At which biaxial strain in the (0001) plane does the minimum direct gap of GaBSbP (P3m1) come to 0.976 eV, within 0.050 eV? To answer this, r2SCAN calculations are run in VASP at several settings. Runs are available only at the following settings: 0, +1.5, +3 and +4.5 %.

The first run, at 0 %, gives 1.108 eV.

With the first run at the edge of the available settings already too high, the search can only continue in one direction. It proceeds to +1.5 %, where the result is 0.862 eV.

The target of 0.976 eV lies between the results for 0 % and +1.5 %, which are neighbouring settings, but neither result is within the tolerance. The closest is +1.5 %, with 0.862 eV. A straight line between the two results reaches the target at about +0.8 %.